# Screening crystals of space group Cmmm by shear modulus

This search asks which of 8 crystals of space group Cmmm has a shear modulus of 46.49 GPa to within 1.00 GPa. Candidates are calculated one by one with SevenNet-0, using SevenNet 0.13.0.

The table below lists the volume per atom of each candidate, taken from earlier calculations.

| candidate | volume per atom (Å³) |
|---|---|
| Zr4Cu4HgGe | 17.337 |
| Mn2Ni9Pt | 11.497 |
| TiCrO4 | 10.443 |
| YSc2InN4 | 12.743 |
| V5Ir | 13.592 |
| MoSiO4 | 9.809 |
| Fe5Ni3 | 11.444 |
| TaNb3O8 | 12.222 |

Among crystals of space group Cmmm, a larger volume per atom has in earlier results mostly gone with a lower shear modulus, and we use this to pick the next candidate.

1. The first candidate is MoSiO4, and its shear modulus comes out as 81.05 GPa.
2. Since the value is too high, we move to V5Ir, which has a larger volume per atom (13.592 Å³). The result is 47.14 GPa.

This crystal is the one we were looking for.